This study seeks the pressure that brings the minimum direct gap of ZnS (R3m) to 3.965 eV, within 0.020 eV, by means of mBJ calculations with VASP. Prior to these calculations, all structures had been relaxed using PBEsol. Runs could be performed exclusively at 0, 3, 6 and 9 GPa, and no intermediate settings were considered.

The first run, at 0 GPa, gives 3.833 eV.

A result that is too low at the outermost setting leaves only one direction open. The subsequent run therefore used 3 GPa, for which the value was 3.970 eV.

This falls within the tolerance, and the search is accordingly concluded.